At which strain along a shortest lattice vector under uniaxial stress does the band gap of WMoO6 (single layer) reach 0.813 eV, within 0.006 eV? We answer this with calculations using rev-vdW-DF2 in CP2K. The runs are limited to 0, +0.5, +1 and +1.5 %.

At +0.5 %, the first run gives 0.903 eV. This value is too high. One run does not show which way to go. So we make a second run at 0 %. It gives 0.946 eV. The last two runs give a linear estimate of about +1.55 %. The nearest available setting is +1.5 %. There we get 0.817 eV. This value is close enough to the target. No further runs are needed.

All runs just described are gathered in the table below. Read it from top to bottom to follow the order of the work.

| strain (%) | band gap (eV) |
|---|---|
| 0.5 | 0.903 |
| 0 | 0.946 |
| 1.5 | 0.817 |